Adjusting biaxial strain in the (111) plane to reach a set maximum zone-centre phonon frequency without LO shift for KNbH3 (cubic perovskite)

At which biaxial strain in the (111) plane does the maximum zone-centre phonon frequency without LO shift of KNbH3 (cubic perovskite) reach 1403.29 cm⁻¹, within 8.00 cm⁻¹? This is answered with PBE calculations in SIESTA. The accessible settings are limited to -2, -1, 0, +1 and +2 %, and no intermediate values can be run.

A first run at 0 % yields 1323.92 cm⁻¹. To find the direction, a second run is made at −1 %, because the first value is too low. The result is 1359.92 cm⁻¹. The last two runs, joined by a straight line, put the target near −2.2 %. −2 % is the closest available setting and gives 1399.27 cm⁻¹. Here the result falls within the tolerance, which concludes the search.